Finding the biaxial strain in the (001) plane that gives Si2GeSnO8 (Pmmm) a wanted band gap

The aim is to find the biaxial strain in the (001) plane at which Si2GeSnO8 (Pmmm) has a band gap of 1.59 eV, to within 0.04 eV. Runs are made with PBEsol in VASP. The calculations are limited to 0, +1, +2 and +3 %, and no other settings are possible.

The first run, at 0 %, gives 2.11 eV. Next run: +1 %, which gives 1.84 eV. It was chosen because the first run used a setting at one end of the range and gave too high a value, so all remaining candidates lie on one side. Drawing a straight line through the last two points puts the target near +1.9 %. We run at +2 %, the closest setting, and get 1.58 eV. With this, the target 1.59 eV is met within the tolerance. The search is complete.